## Screening crystals that contain yttrium for a given refractive index

Target: a refractive index of 2.69, within 0.03. Candidates: 9 crystals that contain yttrium. Each is calculated in turn with PBE in VASP. The minimum direct gap of each candidate is known from earlier calculations. The table lists them.

```
candidate,minimum direct gap (eV)
YGaN2 (R-3m),1.67
Y2TeS2 (I4_1md),1.89
YNbO4 (P-4m2),2.08
YGaO3 (P6_3/mmc),2.78
YGaN2 (P-4m2),1.66
LaYO3 (P2_1/m),4.14
YAlN2 (R-3m),2.13
YNbO4 (Cmmm),2.40
YTaO4 (C2/c),4.20
```

For crystals that contain yttrium, earlier results indicate that the refractive index is mostly lower where the minimum direct gap is larger. The search uses this to decide which candidate to try.

YGaO3 is calculated first. It gives 2.06.

Too low. Next is a crystal with a smaller minimum direct gap, YGaN2 (P-4m2) at 1.66 eV. Result: 2.67.

This crystal meets the target. Done.